**Finding the biaxial strain in the (001) plane at which HfO2 (P4_2/nmc) reaches a target minimum direct gap**

We look for the biaxial strain in the (001) plane at which HfO2 (P4_2/nmc) has a minimum direct gap of 6.526 eV. A difference of 0.008 eV is allowed. The runs use HSE06@PBE in GPAW 26.7.0. The atomic positions and cells had been relaxed with PBE before these runs. The available settings are -0.75, 0, +0.75 and +1.5 %. Runs at any other setting are not possible.

At 0 %, the first run gives 6.548 eV.

We are above the target. To find the direction, we also run at +0.75 %. This gives 6.526 eV. It is within the tolerance. So two runs were enough to reach the target.